## A wanted formation energy and where to find it among crystals that contain zirconium

Our task is to find, among 11 crystals that contain zirconium, a crystal with a formation energy of −1.1182 eV/atom, within 0.0600 eV/atom. Each candidate is calculated in turn with PET-OMAD-S, using UPET 0.3.1. From earlier calculations we already know the mean nearest-neighbour distance of each candidate, as listed in the following table.

| candidate | mean nearest-neighbour distance (Å) |
|---|---|
| Zr3Hf3RuN7 (I4mm) | 2.189 |
| ZrHf3N4 (C2/c) | 2.238 |
| ZrHf2NbN4 (Cmmm) | 2.236 |
| ZrHf4Ta5Si6 (P3) | 2.641 |
| ZrTaCu2 (P-6m2) | 2.767 |
| ZrTiSi2 (Pmc2_1) | 2.528 |
| ZrHf2N4 (R3m) | 2.103 |
| Zr3Mo3Si2 (R32) | 2.607 |
| ZrTiWSi6 (P2) | 2.551 |
| ZrPdSi2 (Pmn2_1) | 2.562 |
| Zr3AlN (Cmcm) | 2.375 |

Within crystals that contain zirconium, earlier results show that a higher formation energy is mostly found together with a larger mean nearest-neighbour distance, and we let this guide the choice.

We start with ZrTaCu2, whose formation energy comes out as 0.2261 eV/atom.

As the last result is too high, we pick ZrHf3N4, whose mean nearest-neighbour distance of 2.238 Å is smaller, and find −1.9526 eV/atom.

A linear estimate from the last two results places the target near a mean nearest-neighbour distance of 2.441 Å. Among those left, Zr3AlN comes closest with 2.375 Å, and the calculation gives −1.0850 eV/atom.

Since this is within the tolerance of the target, this crystal is the one we were looking for.